Looking for a volume per atom of 22.650 Å³ within 0.600 Å³ among 11 crystals that contain aluminium, calculating one candidate at a time with PET-MAD-S 1.6+D3(BJ) in UPET 0.3.1. We already have the mean atomic mass for all candidates, listed here:

```
candidate	mean atomic mass (u)
Sc4AlInN6 (Cmmm)	33.8
AlB3N4 (Cm)	14.4
Al2SbAs (P3m1)	62.7
AlGaAsP (Pmm2)	50.7
AlF3 (R-3c)	21.0
Y2Sc2AlN5 (Cm)	36.5
AlGaIn2S6 (R3)	51.9
AlB5N6 (Amm2)	13.8
Al3Ga5Te8 (P3m1)	90.6
GaAlAs2 (R3m)	61.6
Al5Ga3As8 (Cm)	59.0
```

Earlier work on crystals that contain aluminium suggests a rule of thumb: where the mean atomic mass is higher, the volume per atom is mostly larger too. We follow it here. First candidate: Sc4AlInN6, with a volume per atom of 10.951 Å³. Too low, so we chose Al2SbAs, with a higher mean atomic mass of 62.7 u. It gives 25.789 Å³. A straight line through the last two results puts the target at a mean atomic mass of about 56.6 u. Of those left, Al5Ga3As8 (59.0 u) is closest, and it gives 22.535 Å³. This one fits 22.650 Å³ within the tolerance, so the search ends here after three runs.